Searching crystals that contain ruthenium for a target density of states near the Fermi level

This search covers 9 crystals that contain ruthenium. The goal is a density of states near the Fermi level of 0.95 states/eV per atom, within 0.03 states/eV per atom. Each candidate is calculated in turn with LDA in Quantum ESPRESSO 7.5. The input structures had been relaxed with PBEsol. The mean atomic masses of all candidates are known in advance. They are shown below.

```
candidate,structure,mean atomic mass (u)
TiAlRu6,Pmm2,85
CoRhRu2,Pmm2,91
ZrNb2RuN4,P-6m2,54
CoRu7,Amm2,96
CuRuMo2,P4mm,89
Ni2PtRuSi4,Pm,66
NiPd3Ru2Si3,Pm,74
CoNi2RuGe4,Pm,71
Ni3Pd2PtRu2,Pmm2,98
```

Earlier results for crystals that contain ruthenium show a trend. Those with a higher mean atomic mass mostly have a higher density of states near the Fermi level. This trend guides the choice of candidates.

First, CoRhRu2 is calculated. It gives 1.18 states/eV per atom. The last result is too high. A lower mean atomic mass should help, so TiAlRu6 (85 u) is calculated. It gives 0.96 states/eV per atom. This crystal is the one that was searched for.